Finding a crystal of chosen formation energy among crystals with the Heusler structure that contain lead

Target: a formation energy of 0.229 eV/atom, within 0.030 eV/atom, among 10 crystals with the Heusler structure that contain lead. Each candidate is calculated in turn using PBE in VASP. The volume per atom of each candidate, from earlier calculations, is listed below.

```
candidate  volume per atom (Å³)
AgAuPb2                   24.51
VNi2Pb                    14.70
LiAg2Pb                   20.34
Cr2CoPb                   15.89
VCo2Pb                    14.36
FeRu2Pb                   15.72
Li2MgPb                   19.87
CoAg2Pb                   18.91
ScAuPb2                   24.68
Li2SnPb                   21.65
```

Among crystals with the Heusler structure that contain lead, a larger volume per atom has mostly gone with a lower formation energy in earlier results. The choice follows this.

The search starts with VCo2Pb, which gives 0.288 eV/atom.

As the value is above the target, VNi2Pb is chosen next for its larger volume per atom of 14.70 Å³. It yields 0.212 eV/atom.

This crystal is the one sought, and the search ends.